# Setting biaxial strain in the (100) plane so that Zn3CdSe2S2 (Cmm2) has the wanted mean nearest-neighbour distance

Search over biaxial strain in the (100) plane for Zn3CdSe2S2 (Cmm2): the mean nearest-neighbour distance should come to 2.4362 Å within 0.0010 Å. Calculations: Stillinger-Weber, LAMMPS. The available settings are 0, +0.8, +1.6 and +2.4 %, and no runs can be made at other values.

Initial setting 0 % gives 2.4155 Å.
The value so far is too low. Since stretching a crystal usually moves its atoms apart, the next setting is +0.8 %, which gives 2.4239 Å.
A straight line through the last two runs reaches the target at about +1.97 %. Nearest available setting: +1.6 %, giving 2.4302 Å.
From a linear estimate, the target lies at about +2.36 %. Running the nearest setting, +2.4 %: 2.4366 Å.
That lies close enough to the target of 2.4362 Å, and the search stops here after four runs.